The target is a Fermi velocity of 1.52 ×10⁵ m/s for Ni3Ge (Cu3Au type), with a tolerance of 0.01 ×10⁵ m/s. The setting varied is the biaxial strain in the (111) plane. Each run uses rSCAN in GPAW. The geometries used here come from an earlier relaxation with r2SCAN. The set of possible settings was limited to -4.5, -3, -1.5 and 0 %.

A first calculation at −3 % returns 1.64 ×10⁵ m/s. The result is above the target. With only one point, the direction is unknown. A run at 0 % gives 1.52 ×10⁵ m/s. The tolerance is met, and the search stops after two runs.